Target band gap for Ga2O3 (C2/m): scan of share of Ga replaced by Al

The band gap of Ga2O3 (C2/m) is to reach 5.32 eV within 0.10 eV. The share of Ga replaced by Al needed is found by calculations with r2SCAN in GPAW. Crystal structures relaxed with PBE before these calculations. Only the settings 0, 25, 50, 75 and 100 % are available for runs.

The first run, at 0 %, gives 2.59 eV. The first run used the extreme setting, and its value was too low, so only settings on one side remain. Next is 50 %, giving 3.81 eV. The step helped but not enough. Continuing to 100 % gives 5.33 eV. The search is complete after three runs, as this result lies within tolerance.